Which of 11 crystals that contain zinc has a minimum direct gap of 4.470 eV, within 0.090 eV? We calculated the minimum direct gap one candidate at a time with HSE06 in VASP. For each candidate the volume per atom is already known from earlier calculations:

| candidate | structure | volume per atom (Å³) |
|---|---|---|
| CdZnS2 | I-42d | 22.51 |
| ZnSiSbAs | I2_12_12_1 | 24.50 |
| ZnHgSeS | P3m1 | 24.54 |
| MgZnTe2 | Pmc2_1 | 31.36 |
| ZnS | R3m | 20.05 |
| ZnBeTe2 | Pmc2_1 | 25.48 |
| ZnHgPbSe3 | P3m1 | 30.28 |
| ZnS | P4_2/mnm | 20.94 |
| ZnBeSe2 | Pmc2_1 | 19.92 |
| Zn2GaPN4 | I-4 | 10.62 |
| MgZn3Se4 | P-4m2 | 23.89 |

Since crystals that contain zinc with a larger volume per atom have mostly shown a smaller minimum direct gap in earlier results, the candidates are chosen with this in mind.

1. A first calculation for ZnS (R3m) yields a minimum direct gap of 3.345 eV.
2. This is too low, so we turned to a crystal with a smaller volume per atom: Zn2GaPN4, whose volume per atom is 10.62 Å³, gives 4.461 eV.

The target, 4.470 eV, is thus matched within the tolerance, and the search ends with this crystal after two runs.